# Matching a wanted density across crystals of four elements

The question here is which of 14 crystals of four elements has a density of 5.388 g/cm³, within 0.100 g/cm³. The density is calculated for one candidate at a time with rev-vdW-DF2 in VASP.

For all candidates the mean atomic mass is known in advance, as the following table shows.

\begin{tabular}{lrr}
\hline
candidate & structure & mean atomic mass (u) \\
\hline
Ti3MoTe4Se4 & P3m1 & 88.82 \\
AlAgSb2Se5 & P3m1 & 85.91 \\
ZnPbNCl & P3m1 & 80.51 \\
LuTlPI & R3m & 134.31 \\
AgPb4ClO4 & P4/n & 103.61 \\
Ga2B2SbN3 & Pmm2 & 40.61 \\
Si4SnPbC4 & P3m1 & 48.63 \\
Si3GeSn2C4 & R3m & 44.23 \\
VSnBiTe4 & R3m & 127.00 \\
NbWP2Br2 & P-6m2 & 83.08 \\
HfNbCr2N2 & P4mm & 67.23 \\
ZrCuGe2O5 & P3m1 & 42.22 \\
Ba2TaBiO6 & Pmm2 & 76.06 \\
ScInH2F2 & R3m & 33.30 \\
\hline
\end{tabular}

Since, among crystals of four elements, the density has mostly been higher where the mean atomic mass is higher, the workflow takes this into account when choosing the next candidate.

1. Beginning with Si3GeSn2C4, the workflow obtains a density of 4.952 g/cm³.
2. Since the result lies below the target, a crystal with a higher mean atomic mass is taken next: Si4SnPbC4, at 48.63 u, which gives 5.410 g/cm³.

This crystal is therefore the one the search was looking for, and the search ends after two runs.